Searching among films that contain hafnium for a given ionisation energy

Calculations with PBEsol in GPAW 26.7.0 are used to find which of 12 films that contain hafnium reaches an ionisation energy of 7.634 eV, within 0.100 eV. We go through the candidates one by one. Earlier calculations give the band gap of each candidate. The table below lists these values.

| candidate | crystal structure | film | band gap (eV) |
|---|---|---|---|
| Hf2CoCuGe2(11-20) | R3m | 4.1 Å | 0.16 |
| SrHf2PbO6(100) | I-42m | 5.7 Å | 3.72 |
| HfSiO4(10-10) | P6_3mc | 5.1 Å | 4.56 |
| HfTiSe4(110) | I4_1/amd | 12.5 Å | 0.76 |
| BaHfN2(11-20) | R3m | 7.3 Å | 0.58 |
| Y2HfO5(001) | Cmcm | 10.8 Å | 3.18 |
| BaSrHfTiO6(100) | I-4 | 11.4 Å | 2.86 |
| Hf3Se2O4(100) | – | 8 Å, Se at the surface | 0.78 |
| Sr2HfTiO6(100) | I4/m | 5.6 Å | 3.62 |
| Hf3Sn3Te2S10(110) | – | 8 Å, Te at the surface | 0.31 |
| Cs2HfCl6(111) | Fm-3m | 17.9 Å | 4.14 |
| HfTiO4(100) | Pmn2_1 | 3.9 Å | 4.31 |

Earlier results for films that contain hafnium show that those with a larger band gap mostly have a higher ionisation energy. We use this to guide the choice. Our first calculation is for Hf3Se2O4(100). The ionisation energy is 5.682 eV. That is too low, so next we pick a crystal with a larger band gap: Y2HfO5(001), at 3.18 eV. It gives 4.462 eV. The rule of thumb fails for Y2HfO5(001). Its result lies further from the target, so the band gap does not tell the whole story. We go on. We are below the target, so the next crystal should have a larger band gap. HfTiO4(100) fits, with 4.31 eV, and gives 7.619 eV. That is close enough to 7.634 eV, and the search ends with this crystal.